## Control of the lattice parameter a of ScRu (CsCl type) by share of Sc replaced by Zr

This search seeks the share of Sc replaced by Zr at which the lattice parameter a of ScRu (CsCl type) equals 3.2007 Å within 0.0007 Å, computed with r2SCAN in the unnamed plane-wave code. Calculations are available only at 0, 6.25, 12.5 and 25 %.

A first calculation at 0 % yields 3.1934 Å.

The opening run at an extreme setting came out too low, which leaves settings on one side only. At 12.5 %, the value is 3.2009 Å. This is within tolerance, and the search ends.